## Looking through crystals that contain carbon to match a required minimum direct gap

I wanted to find out which of 9 crystals that contain carbon had a minimum direct gap of 1.872 eV, within 0.200 eV. The candidates were calculated one at a time with r2SCAN+D3(BJ) in VASP. All crystals had first been relaxed with PBE, and these structures were then used for the calculations.

The mean atomic mass of each candidate was already known and is listed in the following table.

| candidate | structure | mean atomic mass (u) |
|---|---|---|
| SiC | P6_3mc | 20 |
| Al2CS | R3m | 25 |
| SiC | wurtzite | 20 |
| Ca2SiCO6 | R32 | 22 |
| SrLi4TeC | R3m | 36 |
| Al2TeC | R3m | 48 |
| Li2CO3 | C2/c | 12 |
| CaCO3 | Pnma | 20 |
| K2CO3 | C2/c | 23 |

For crystals that contain carbon, earlier results had shown that a higher mean atomic mass mostly went with a smaller minimum direct gap. The next candidate was chosen with this in mind.

1. First, SiC (wurtzite) was calculated, giving a minimum direct gap of 4.448 eV.
2. Because the result was too high, the search turned to a higher mean atomic mass. SrLi4TeC, with a mean atomic mass of 36 u, gave 0.650 eV.
3. Because the result was too low, the search turned to a lower mean atomic mass. Al2CS, with a mean atomic mass of 25 u, gave 2.179 eV.

After three runs, the search ended without a match. Based on the results so far and the rule that guided the search, the wanted crystal should have had a mean atomic mass between 25 u and 36 u, but none of the untried candidates fell in that range. The closest result was that of Al2CS, at 2.179 eV.